This report tracks a search: we vary the biaxial strain in the (001) plane for CuAg2Sn (P2_1/m) until its density reaches 9.558 g/cm³ within 0.009 g/cm³, calculating with PBEsol in SIESTA 5.4.2. We restrict the search to 0, +1, +2 and +3 %, since the setup allows runs at these settings only.

We start at +1 % and get 9.707 g/cm³. The result so far is too high. Since stretching a crystal usually lowers its density, the search moves to +3 %, which gives 9.557 g/cm³.

The result matches 9.558 g/cm³ within the tolerance, and the search stops after two runs. We interpolate between the runs and find that 9.558 g/cm³ exactly corresponds to about +2.99 %.